Search among crystals of space group R-3m that contain silicon for a set density of states near the Fermi level

There are 11 crystals of space group R-3m that contain silicon. We need one with a density of states near the Fermi level of 0.24 states/eV per atom within 0.01 states/eV per atom. Each candidate is run separately with PBE in SIESTA. Structures were not relaxed in these runs. They had been relaxed earlier with PBEsol. The table lists the known mean atomic mass of each candidate.

| candidate | mean atomic mass (u) |
|---|---|
| CaSi2 | 32.1 |
| TiRuSi4 | 43.5 |
| ZrNiSi4 | 43.7 |
| CoCuSi4 | 39.1 |
| IrRuSi4 | 67.6 |
| NbNiSi4 | 44.0 |
| TiNiSi4 | 36.5 |
| LaPt2Si | 139.3 |
| MoSiN2 | 38.0 |
| HfNiSi4 | 58.3 |
| LaCo2Si | 71.2 |

The choice follows a trend seen in earlier results. For crystals of space group R-3m that contain silicon, those with a higher mean atomic mass mostly have a higher density of states near the Fermi level.

Run 1 is NbNiSi4. The density of states near the Fermi level comes out at 0.39 states/eV per atom. Above target. Next candidate: CaSi2, whose mean atomic mass is lower at 32.1 u. Result: 0.24 states/eV per atom. This is the crystal that was looked for. The search ends after two runs.